Progress report: share of Te replaced by S and the transverse speed of sound of ZnCd2Te3 (C2)

The aim of this search is the share of Te replaced by S that brings the transverse speed of sound of ZnCd2Te3 (C2) to 1.97 km/s within 0.04 km/s. All runs use Stillinger-Weber in LAMMPS 22 Jul 2025. Runs are possible only at 0, 16.7, 50 and 83.3 %, so the answer has to come from these settings.

At 50 % I get 2.30 km/s.

This is too high. One run does not tell me which direction to go, so I made a second run at 0 %, which gives 1.87 km/s.

A straight line through the last two runs reaches the target at about 12 %. The nearest available setting is 16.7 %, which gives 1.98 km/s.

This is within the tolerance, so I stopped the search after three runs.